Aim: a crystal among 11 crystals that contain gallium with a minimum direct gap of 1.737 eV, within 0.200 eV. Method: mBJ in VASP, one candidate at a time. I took the crystal structures from a previous relaxation with r2SCAN. I use the known mean atomic mass of each candidate, given in this table:

| candidate | structure | mean atomic mass (u) |
|---|---|---|
| AlGaBN3 | P3m1 | 24.9 |
| Ga2In3Sb5 | Cm | 109.3 |
| Sc2AlGaO6 | Cm | 28.3 |
| Al3Ga2P5 | R3m | 37.5 |
| Y2GaIn3N6 | Cm | 56.3 |
| GaInSe2 | I222 | 85.6 |
| Y3Ga4N7 | C2/m | 46.0 |
| Ga4As3P | I-42m | 66.8 |
| AlGa4In3P8 | Pm | 56.1 |
| Y2AlGaO6 | R3 | 37.1 |
| ScGa3O6 | Cm | 35.0 |

Among crystals that contain gallium, a higher mean atomic mass has mostly gone with a smaller minimum direct gap in earlier results. I let this guide my choice.

1. For the first candidate, Ga2In3Sb5, the result is 0.381 eV.
2. Since the result falls short of the target, I choose GaInSe2, with a lower mean atomic mass of 85.6 u. It yields 0.376 eV.
3. With GaInSe2, the value moved away from the target. This shows that the mean atomic mass is not the only thing that counts. I continue. With the result below the target, I go to a lower mean atomic mass and calculate Ga4As3P (66.8 u). It gives 1.873 eV.

This is the crystal sought. The search is complete.